# Screening of sulfur-doped crystals that contain selenium for a chosen gap between filled and empty levels

To find which of 9 sulfur-doped crystals that contain selenium has a gap between filled and empty levels of 0.320 eV within 0.020 eV, I calculated the candidates one by one using VASP at the PBE+D3(BJ) level. The distance to the site's neighbours of each candidate is known from earlier calculations and is listed in the following table.

```
candidate    crystal structure                     defect  mean distance to neighbours (Å)
InSe                       R3m  S-doped, cell of 28 atoms                           2.5503
MoSe2                 P6_3/mmc  S-doped, cell of 24 atoms                           2.4037
Ga4TeSe3                  P3m1  S-doped, cell of 32 atoms                           2.3973
Sb3TeSe2                 P-3m1  S-doped, cell of 48 atoms                           3.0025
BiSb3Te3Se3                R3m  S-doped, cell of 30 atoms                           2.7045
Hg3AsSe4I               P6_3mc  S-doped, cell of 36 atoms                           2.5049
Sb4Te3Se3                  P-1  S-doped, cell of 30 atoms                           2.9498
Ga2InSe3                  P3m1  S-doped, cell of 36 atoms                           2.3890
WMo3TeSe7                   Cm  S-doped, cell of 24 atoms                           2.4090
```

Earlier results for sulfur-doped crystals that contain selenium show that those with a larger distance to the site's neighbours mostly have a smaller gap between filled and empty levels, and I used this to guide the choice.

I began with S-doped WMo3TeSe7, which gave 0.703 eV.

This is too high, so I turned to a crystal with a larger distance to the site's neighbours: S-doped BiSb3Te3Se3, whose distance to the site's neighbours is 2.7045 Å. It gave 0.288 eV.

This is too low, so I turned to a crystal with a smaller distance to the site's neighbours: S-doped InSe, whose distance to the site's neighbours is 2.5503 Å. It gave 0.310 eV.

This crystal is the one that was sought, and the search ended after three runs.